Finding the biaxial strain in the (001) plane at which Si2GeSn (Pmm2) reaches a target density

Using GFN1-xTB in tblite, we searched for the biaxial strain in the (001) plane at which the density of Si2GeSn (Pmm2) equalled 4.19 g/cm³ within 0.01 g/cm³. Only -2.4, -1.6, -0.8 and 0 % were open to calculation, so the answer had to be chosen from among these values.

We began at 0 % and obtained 4.17 g/cm³. Given a value that was too low, and given that stretching a crystal usually lowers its density, the search moved to -1.6 %. The calculation returned 4.22 g/cm³.

Drawing a straight line through the last two results, we estimated the target at about -0.64 %. We ran at -0.8 %, the nearest available setting, and obtained 4.19 g/cm³. With the result inside the tolerance around the target of 4.19 g/cm³, the search finished after three runs.